Among 10 crystals that contain aluminium, we looked for a minimum direct gap of 5.74 eV, within 0.20 eV. The minimum direct gap was computed with PBE+D3 in CP2K for one candidate at a time. Before these calculations, the structures were relaxed with PBEsol. Below, the candidates are listed with their known mean atomic mass.

```
candidate   structure  mean atomic mass (u)
Al2SiO5           P-1                 20.26
Al2InP3          P3m1                 43.62
Al2Ga3P5          R3m                 41.80
AlGaB2N4           Cm                 21.79
Al2SiO5          C2/c                 20.26
Al4SbAs2P        Pmm2                 51.31
Al2SbP          P-4m2                 51.67
Al2GaInSb4       Amm2                 90.69
Al2GaInP4        Amm2                 45.30
AlGaIn2S6          R3                 51.87
```

For crystals that contain aluminium, earlier results show that the minimum direct gap is mostly smaller where the mean atomic mass is higher. The search made use of this. The first calculation, for AlGaIn2S6, gives 1.09 eV. The result falls short of the target. Al2SiO5 (P-1), with its lower mean atomic mass of 20.26 u, gives 5.80 eV. This crystal meets the target of 5.74 eV, and the search ends.